Which strain along [001] under uniaxial stress gives Si3GeSn2 (Imm2) the wanted transverse strain

The target was a transverse strain of −0.65 % for Si3GeSn2 (Imm2), within 0.06 %, reached by varying the strain along [001] under uniaxial stress. The calculations used GFN1-xTB in tblite. Runs were possible only at -1.6, -0.8, +0.8 and +1.6 %.

The search started at −0.8 %, which gave 0.31 %. The last value came out too high. As a crystal that is stretched in one direction usually shrinks across it, the appropriate side was clear, and +0.8 % produced −0.31 %. A straight line through the two latest runs gave about +1.68 % for the target, so the next run was at +1.6 %, the closest available. It gave −0.62 %. The result fell inside the tolerance, so no further runs were made. The search took three runs.

The table below records every run from this study in the order it was carried out.

<table>
<tr><th>strain (%)</th><th>transverse strain (%)</th></tr>
<tr><td>−0.8</td><td>0.31</td></tr>
<tr><td>0.8</td><td>−0.31</td></tr>
<tr><td>1.6</td><td>−0.62</td></tr>
</table>